Using PBE in CP2K 2026.2, we look through 13 films with (100) faces one by one for an ionisation energy of 6.307 eV, within 0.100 eV.

Earlier calculations provide the band gap for every candidate, shown here.

| candidate | crystal structure | film | band gap (eV) |
|---|---|---|---|
| NbNO(100) | I4_1md | 7.8 Å | 1.483 |
| Lu2Si3N4O3(100) | P-42_1m | 7.6 Å | 1.306 |
| GaInN2(100) | Pmn2_1 | 5.1 Å | 0.557 |
| Sc2GeTe2Se2(100) | Imm2 | 8.6 Å | 0.547 |
| SrAgSeF(100) | P4/nmm | 4.2 Å | 1.105 |
| Zr3S2O4(100) | – | 7 Å, S at the surface | 1.403 |
| Sr2TiSnO6(100) | I4/m | 11.3 Å | 2.545 |
| CsLiTeO4(100) | I-4 | 15.1 Å | 2.611 |
| Sr2ZrTiO6(100) | I4/m | 8.5 Å | 2.856 |
| HfSiO4(100) | I-4m2 | 3.7 Å | 3.756 |
| Al3GaO6(100) | – | 12 Å, Ga at the surface | 3.582 |
| Sr2ZrHfO6(100) | I4/m | 11.6 Å | 3.886 |
| ScGaO3(100) | C2/m | 19.0 Å | 3.345 |

For films with (100) faces, previous results suggest that the ionisation energy is usually higher when the band gap is larger. This steers the search. Starting with Sc2GeTe2Se2(100), the result is 4.633 eV. This is below the target, so we move to a crystal with a larger band gap, namely Sr2TiSnO6(100) (2.545 eV), which gives 6.321 eV. This crystal is the one sought, which ends the search after two runs.